Which of 14 crystals that contain platinum has a basal-plane phonon-limited resistivity at 300 K of 4.65 μΩ cm, within 0.50 μΩ cm? Candidates were calculated one at a time with PBEsol in the unnamed plane-wave code.

For each candidate the Fermi velocity was known from earlier calculations, as listed in the following table.

| candidate | structure | mean Fermi velocity (×10⁵ m/s) |
|---|---|---|
| TiAl2Pt | P4/mmm | 3.7 |
| AgPt2 | I4/mmm | 3.3 |
| CdPt | P4/mmm | 10.2 |
| PtRhRu2 | I4/mmm | 5.0 |
| NbPtRu2 | P4/mmm | 4.6 |
| PtRh | I4_1/amd | 3.8 |
| CuPt3 | I4/mmm | 2.6 |
| Pt3Ru | P4/mmm | 3.7 |
| PtWMo2 | P4/mmm | 6.1 |
| PtRhIr2 | P4mm | 5.0 |
| Pt3Mo | I4/mmm | 4.3 |
| PdPt2 | I4/mmm | 3.4 |
| CuPt2 | CdI2 type | 4.6 |
| PtRh | P-3m1 | 3.3 |

For crystals that contain platinum, a higher Fermi velocity had mostly gone with a lower basal-plane phonon-limited resistivity at 300 K in earlier results, and this was used to decide which candidate to try.

The first candidate was NbPtRu2, with a basal-plane phonon-limited resistivity at 300 K of 11.44 μΩ cm. This was too high, so a crystal with a higher Fermi velocity came next: PtWMo2, whose Fermi velocity was 6.1 ×10⁵ m/s. It gave 13.22 μΩ cm. Against the rule of thumb, PtWMo2 took the result further from the target. The Fermi velocity was clearly not the only factor, and the search continued. Being too high, the result pointed to a higher Fermi velocity. CdPt (10.2 ×10⁵ m/s) was calculated next and gave 4.36 μΩ cm. That result was within the tolerance, and the search among the crystals ended with this one.